The aim here is to find the biaxial strain in the (001) plane at which LiF (rock salt) has a volume per atom of 8.513 Å³, within 0.010 Å³, using PBE calculations in SIESTA 5.4.2. The workflow supports runs at the following settings only: -0.5, 0, +0.5 and +1 %.

The search begins with a run at +1 %. The result is 8.702 Å³. Because stretching a crystal usually gives it more volume and the current value is too high, the workflow selects +0.5 % as the next setting. It returns 8.643 Å³. Drawing a straight line through the two most recent points suggests about -0.60 %. The closest setting that can be used is -0.5 %, yielding 8.511 Å³. That is within the tolerance of the target value, and no further runs are needed.